## Matching a wanted density of states near the Fermi level within crystals of space group P4/mmm that contain ruthenium

Among 14 crystals of space group P4/mmm that contain ruthenium, one with a density of states near the Fermi level of 0.25 states/eV per atom, within 0.03 states/eV per atom, is sought. Calculations use r2SCAN in the unnamed code, for one candidate at a time.

The mean atomic mass of each candidate is already known. The table lists it.

```
candidate  mean atomic mass (u)
Ru3WSi2                    90.5
Sr2TiRuO6                  42.0
Ba2ZrRuO6                  56.3
Ti4AlRu5                   72.4
CoRuSi4                    45.4
Ba2HfRuO6                  65.0
Al5RuW2                    75.5
Ta5RuW4                   174.1
NbRuMo2                    96.5
Ta2RuW                    161.7
Ti2AlRu                    55.9
TaRhRu2                   121.5
Ba2TiRuO6                  52.0
RuMoSi4                    51.6
```

Earlier results for crystals of space group P4/mmm that contain ruthenium show that those with a higher mean atomic mass mostly have a higher density of states near the Fermi level. This guides the choice of candidate.

1. First comes Sr2TiRuO6. Its result is 0.13 states/eV per atom.
2. This is too low. So a crystal with a higher mean atomic mass is next: Ba2ZrRuO6, with a mean atomic mass of 56.3 u. It gives 0.20 states/eV per atom.
3. By a straight line through the last two results, the target needs a mean atomic mass of about 66.5 u. We pick Ba2HfRuO6, whose mean atomic mass of 65.0 u is closest. It gives 0.19 states/eV per atom.
4. The result for Ba2HfRuO6 moved away from the target. This goes against the rule of thumb. So the mean atomic mass is not all that counts. The search goes on. Since the result is too low, Ti4AlRu5 comes next. Its mean atomic mass of 72.4 u is higher. The calculation gives 0.25 states/eV per atom.

This meets the target of 0.25 states/eV per atom, so the search ends here.